For YS (rock salt), the pressure is sought at which the Drude plasma energy equals 7.06 eV, within 0.01 eV. Calculations with PBEsol, carried out in VASP, provide the answer. It should be understood that results can be obtained solely at 0, 0.5, 1 and 2 GPa.

The initial run is made at 0 GPa. It gives 6.97 eV. A value that is too low at the extreme setting used first confines the search to one side. Accordingly, the next run is made at 0.5 GPa and gives 6.99 eV. According to a straight line through the last two points, the target lies at about 2.25 GPa. Of the available settings, 2 GPa is nearest. It yields 7.06 eV. The result is thus close enough to the target, and the search is complete after three runs.

For reference, every run is collected below in the order of execution.

| pressure (GPa) | Drude plasma energy (eV) |
|---|---|
| 0 | 6.97 |
| 0.5 | 6.99 |
| 2 | 7.06 |